Which of 10 crystals that contain aluminium attains a shear modulus of 41 GPa, within a tolerance of 2 GPa? Candidates are calculated in turn, at the PET-OMat-S level in UPET.

For each candidate the formation energy has been computed before, and the results are set out here.

| candidate | formation energy (eV/atom) |
|---|---|
| Al2In3BN6 (P31m) | -0.353 |
| Al2InAsN2 (Imm2) | -0.649 |
| Al3Cu3Ru4 (Cm) | -0.150 |
| TiMnAlPt (F-43m) | -0.721 |
| Al5Co2Ni3 (Cmmm) | -0.628 |
| Al5FeCu4 (C2/m) | -0.201 |
| AlInBAs3 (Cm) | -0.092 |
| Al5GaAs4P2 (Cm) | -0.496 |
| Al6GaIn (Immm) | 0.093 |
| Al2NiPt5 (I4/mmm) | -0.668 |

Which candidate to try is decided with reference to crystals that contain aluminium, for which earlier work shows that a higher formation energy is mostly accompanied by a lower shear modulus.

We begin with Al5Co2Ni3, which gives 74 GPa. To lower the result, a candidate with a higher formation energy is needed, and Al5FeCu4 (-0.201 eV/atom) is calculated next, giving 60 GPa. This is too high, so a crystal with a higher formation energy is taken next: AlInBAs3, whose formation energy is -0.092 eV/atom. It gives 42 GPa. As the value lies within the tolerance of the target, this crystal is the one sought, found after three runs.